### Crystals that contain aluminium screened for a target estimated Vickers hardness

Which of 9 crystals that contain aluminium has an estimated Vickers hardness of 24.7 GPa, within 0.8 GPa? We calculate the estimated Vickers hardness for one candidate at a time. Each run uses PBEsol in VASP 6.6.1. The table below lists the volume per atom of each candidate from earlier calculations.

```
candidate           volume per atom (Å³)
Al8Sb4As3P (I-4m2)                  25.6
Al3As2P (Cmc2_1)                    22.1
AlIn3As3P (Amm2)                    26.1
Al3B2As3P2 (Imm2)                   18.0
AlB2PN2 (I-4m2)                      9.3
Al2In2Sb3As (Pmm2)                  30.1
Al3In2As3P2 (Imm2)                  23.8
Al4P3N (P-43m)                      17.4
AlBN2 (P-4m2)                        8.1
```

The choice is guided by earlier results for crystals that contain aluminium. In those, the volume per atom and the estimated Vickers hardness mostly move in opposite directions. A larger volume per atom therefore points to a lower estimated Vickers hardness. The first calculation is for Al3As2P. It gives 6.0 GPa. Too low. We move to a smaller volume per atom and choose AlBN2 (8.1 Å³). The result is 26.9 GPa. A linear estimate from the last two results points to a volume per atom near 9.6 Å³. The closest remaining candidate is AlB2PN2 (9.3 Å³). The result is 25.1 GPa. This is the crystal we were looking for. The search stops here.